Among 9 crystals of space group Pm, we looked for one with a bulk modulus of 208 GPa, within 5 GPa. The bulk modulus was calculated with PET-OMAD-S in UPET 0.3.1, candidate by candidate. The table shows the volume per atom of the candidates, as found in earlier calculations.

```
candidate,volume per atom (Å³)
AlIn5As3P3,25.862
HfPt3Si4,15.708
Sr3CaBr2N2,22.793
SiGeSnN4,13.009
Ti4B3C,9.987
PdPt3Si2Ge2,15.448
Pb6Te2Se3S,29.554
Mg6Te3Se2S,28.762
Al2Ga3In5Sb10,31.597
```

For crystals of space group Pm, earlier data linked volume per atom and bulk modulus. A larger volume per atom mostly came with a lower bulk modulus. That guided which candidate we tried.

The search began with Mg6Te3Se2S, which gave 41 GPa. Too low. The next candidate needed a smaller volume per atom. SiGeSnN4 had 13.009 Å³ and gave 162 GPa. This was too low. We picked Ti4B3C, with a smaller volume per atom of 9.987 Å³. The result was 205 GPa. This was the crystal we were looking for. The search stopped.